This search finds the share of Pd replaced by Cu that brings the maximum atomic spin moment of NiAgAuPd (Cm) to 0.390 μB, with a tolerance of 0.010 μB. All runs were done with PBE in VASP 6.6.1. Keep in mind that the calculations are available at 0, 11.11, 16.67 and 25 % and at no other settings.

Starting at 25 %, we obtain 0.247 μB. Starting from an extreme setting, the first result was too low. Settings on that side are exhausted by definition, so we move inward to 11.11 %. The result there is 0.434 μB.

The last two runs suggest, by a straight line, a setting of about 14.4 %. At 16.67 %, the closest available, the result is 0.389 μB. That result is close enough to the target, and the search ends.

The runs described above are listed here in the order in which they were carried out.

```
share replaced (%)  max. spin moment of an atom (μB)
25                                             0.247
11.11                                          0.434
16.67                                          0.389
```